Biaxial strain in the (001) plane as a route to a target strain normal to the plane in FeC5O5 (C2/c)

For FeC5O5 (C2/c), the aim is a strain normal to the plane of -0.7 %, within 0.1 %, and the biaxial strain in the (001) plane needed for it is sought through calculations with PET-OMat-S+D3(BJ) in UPET 0.3.1. Runs could be performed at -2, -1, +1 and +2 % and at no other settings.

The first run, at -1 %, gives 1.0 %.

Here the value was too high, and a crystal that is stretched in a plane usually gets thinner across it. The next setting chosen on that basis was +2 %, giving -1.0 %.

The target lies between the results at -1 % and +2 %, so the next run is at +1 %, between the two. It gives -0.7 %.

Since this is within the tolerance of the target value, the search was complete after three runs.